Finding the thickness of a film with (001) faces that gives Fe (bcc) a chosen work function

The aim is to find the thickness of a film with (001) faces at which the work function of Fe (bcc) reaches 3.994 eV, within 0.006 eV. Calculations with PBEsol in VASP answer this. Only the settings 4.2, 7, 9.8 and 12.6 Å are accessible in the calculations.

A first calculation is made at 4.2 Å. It yields 3.926 eV. The first run was made at an extreme setting. Its result was too low. This left only the settings on one side as candidates. The next choice was 9.8 Å, which gave 4.033 eV.

The target falls between the values obtained at 4.2 Å and 9.8 Å. A run at 7 Å, which lies in between, gives 3.994 eV. The target was 3.994 eV, and this result lies within the tolerance. The search therefore ends.